**Determination of the biaxial strain in the (0001) plane at which TiVO3 (R-3) attains a given strain normal to the plane**

The strain normal to the plane of TiVO3 (R-3) is to be brought to -1.1 %, with a tolerance of 0.2 %, by varying the biaxial strain in the (0001) plane. All values are obtained from PBE calculations in VASP. It is assumed that runs are possible at -2, -1, +1 and +2 % and at no other settings.

A first run is made at -2 %, and a value of 2.1 % is obtained. The next setting is fixed by the observation that a crystal that is stretched in a plane usually gets thinner across it. As the present value is too high, the run is made at -1 %. It gives 1.0 %. A straight-line estimate from the last two runs gives approximately +0.9 %. The nearest possible setting, +1 %, is taken, and a value of -1.1 % results. This value is accepted, as it lies within the tolerance of the target.